Using VASP and PBEsol, we look for the biaxial strain in the (001) plane at which the calculated strain normal to the plane of Co2Pt3Si10 (I4/mmm) equals 2.963 %, allowing a deviation of 0.300 %. The calculations in this exercise can only be run at the following settings: -2.4, -1.2, +1.2 and +2.4 %.

Our first run is at +2.4 %, and it comes out at -2.994 %.

Our current result is too low, and we know that a crystal that is stretched in a plane usually gets thinner across it. This tells us which side of the range to search, and the next run, with +1.2 %, gives -1.490 %.

A straight line through the last two runs reaches the target at about -2.4 %. The nearest available setting is -2.4 %, and it gives 3.079 %.

This lies within the tolerance of the target, so the search ends here.